Screening crystals that contain sodium for band gap

Given 11 crystals that contain sodium, we look for one whose band gap equals 1.724 eV within 0.100 eV, calculating candidates one by one with mBJ in VASP. Before the calculations, each structure was relaxed using r2SCAN.

Each candidate's mean atomic mass, known in advance, is given below.

| candidate | mean atomic mass (u) |
|---|---|
| NaLaHf2O6 (I-42m) | 61.5 |
| NaN3 (C2/m) | 16.3 |
| NaCNO (R3m) | 16.3 |
| NaNbO3 (R-3) | 32.8 |
| NaBiO2 (I4_1/amd) | 66.0 |
| Na3LiTa4O12 (R32) | 49.6 |
| NaCrSe2 (R-3m) | 58.2 |
| NaLi3Ta4O12 (R32) | 48.0 |
| NaLiY2Te4 (Cm) | 89.8 |
| BaNaZrBiO6 (P4/nmm) | 55.7 |
| NaZr2BiO6 (P4mm) | 51.0 |

For crystals that contain sodium, earlier results indicate that the band gap is mostly smaller where the mean atomic mass is higher. The choice of candidates follows this trend.

The first candidate is NaLiY2Te4. Its band gap comes out as 1.304 eV. This is too low, so a crystal with a lower mean atomic mass is tried next: NaLaHf2O6, whose mean atomic mass is 61.5 u. It gives 4.182 eV. The result exceeds the target. We therefore choose NaBiO2, whose mean atomic mass is higher (66.0 u), and obtain 1.754 eV. Since this agrees with the target 1.724 eV, the crystal sought has been found.